The task is to find, among 10 crystals of space group P-43m, one with a transverse speed of sound of 3.06 km/s within 0.10 km/s. Candidates are calculated one by one with PBEsol in CP2K 2026.2. The following table lists the volume per atom for every candidate, taken from earlier calculations.

| candidate | volume per atom (Å³) |
|---|---|
| Al4As3P | 22.682 |
| Al4SbAs3 | 25.075 |
| LiBF4 | 10.123 |
| B4PN3 | 7.347 |
| Si3SnC4 | 11.758 |
| Al4PN3 | 12.807 |
| Si4GeC3 | 12.764 |
| In4Sb3P | 32.889 |
| Si4Ge3C | 18.411 |
| InB3N4 | 8.106 |

Earlier results for crystals of space group P-43m show that those with a larger volume per atom mostly have a lower transverse speed of sound. This guides the choice among the candidates. The first candidate is Al4As3P, with a transverse speed of sound of 3.45 km/s. The result is too high. A crystal with a larger volume per atom follows, Al4SbAs3 at 25.075 Å³, and gives 3.08 km/s. Its result meets the target of 3.06 km/s within the tolerance, and the search among the crystals ends.